The aim is to find the biaxial strain in the (0001) plane at which CrSe2 (CdI2 type) has an in-plane stress of 3.352 GPa, within 0.400 GPa. Method: rev-vdW-DF2 in VASP 6.6.1. The search is limited to -3, -1.5, +1.5 and +3 %, as runs at other settings are not possible.

The first run, at -1.5 %, gives -1.785 GPa. The value so far is too low. Since more stretching needs more tensile stress, the next setting is +1.5 %. It gives 1.776 GPa. By a straight line through the last two points, the target lies at about +2.8 %. +3 % is the nearest setting and gives 3.360 GPa. This is within the tolerance of the target, so the search ends.

The table gives every run from this text in the order it was made.

\begin{tabular}{lr}
\hline
strain (\%) & in-plane stress (GPa) \\
\hline
-1.5 & -1.785 \\
1.5 & 1.776 \\
3 & 3.360 \\
\hline
\end{tabular}